### TiSi2 (Fddd): pressure required for a specified maximum zone-centre phonon frequency without LO shift

Calculations with PBEsol in VASP are used to find the pressure at which TiSi2 (Fddd) has a maximum zone-centre phonon frequency without LO shift of 489.14 cm⁻¹, within 2.00 cm⁻¹. Runs are available only at the following settings: 0, 4, 8 and 12 GPa.

The search starts at 4 GPa, where the result is 458.38 cm⁻¹. This is too low, and one run does not show which way to go. A second run at 0 GPa gives 441.02 cm⁻¹. A straight line through the last two runs reaches the target at about 11.1 GPa. The nearest available setting is 12 GPa, which gives 488.89 cm⁻¹. This value is close enough to the target, and the search stops here.